### Finding the strain along [110] under uniaxial stress that gives TiN (rock salt) a chosen transverse strain

The task is to find the strain along [110] under uniaxial stress that brings the transverse strain of TiN (rock salt) to -0.241 %, within 0.020 %. Each run is a PBEsol calculation in VASP. Runs are available only at -1, -0.5, +0.5 and +1 %.

The first run, at -1 %, gives 0.245 %.

At this point the value is too high. A known fact helps here: a crystal that is stretched in one direction usually shrinks across it. It points the search toward -0.5 %. The value for -0.5 % is 0.123 %.

Draw a straight line through the last two results. It meets the target near +0.99 %. We run the nearest setting, +1 %, and get -0.242 %.

This falls within the tolerance. No further runs are needed.